Which biaxial strain in the (001) plane gives MnCo2Ni2Pt2Ru (P4/mmm) a mean nearest-neighbour distance of 2.5370 Å, within 0.0008 Å? We address this with PBE calculations in the unnamed plane-wave code. Calculations are available only at -3.6, -2.4, -1.2 and 0 %.

We start at 0 %. This gives 2.5434 Å. The result to date is too high. The next step follows from the fact that stretching a crystal usually moves its atoms apart. Setting -1.2 % gives 2.5375 Å. The target, 2.5370 Å, is thus met within the tolerance. In total the search took two runs.